For HfGeO4 (I4_1/a), we look for the pressure that brings the density to 8.424 g/cm³, allowing a tolerance of 0.030 g/cm³. Each run is a calculation with SevenNet-l3i5 in SevenNet. We should keep in mind that runs can only be made at the following settings: 0, 5, 10 and 20 GPa.

At 0 GPa, the starting point, the result is 8.252 g/cm³. The value so far is too low. Since pressure raises the density, the next setting should lie on the side this indicates, and so we take 10 GPa, which gives 8.607 g/cm³. If we draw a straight line through the last two points, it meets the target near 4.8 GPa. We take 5 GPa, the closest setting we have, and obtain 8.436 g/cm³. That meets the tolerance, and we can stop after three runs.

It helps to have the runs side by side, so here they are in the order in which they were performed.

```
pressure (GPa)	density (g/cm³)
0	8.252
10	8.607
5	8.436
```